Which of the crystals that contain aluminium has the formation energy we want

We look for a crystal with a formation energy of −0.23 eV/atom, within 0.02 eV/atom, among 13 crystals that contain aluminium, calculating one candidate after another with revPBE+D3(BJ) in CP2K.

The candidates and their known values of mean atomic mass are these:

| candidate | mean atomic mass (u) |
|---|---|
| AlInSbAs (Pm) | 85 |
| AlB6P7 (R3m) | 22 |
| Al3In2As3P2 (Imm2) | 60 |
| GaAlP2 (Cm) | 40 |
| Al2SbP (R3m) | 52 |
| Al3Ga2As3P2 (Imm2) | 51 |
| Al6GaSb2As5 (R3m) | 61 |
| AlInS3 (P6_3/mmc) | 48 |
| AlIn6P7 (R3m) | 67 |
| Al2InAsP2 (P3m1) | 51 |
| Al2AsP (R3m) | 40 |
| Al3B2As3P2 (Imm2) | 39 |
| Al2InSb2As (P3m1) | 81 |

Earlier results for crystals that contain aluminium show that those with a higher mean atomic mass mostly have a higher formation energy as well, which helps to guide the choice. The search opens with Al2AsP, and the result is −0.45 eV/atom. To bring the value up, the next choice has a higher mean atomic mass: Al6GaSb2As5, at 61 u, giving −0.25 eV/atom. This crystal is the one the search set out to find.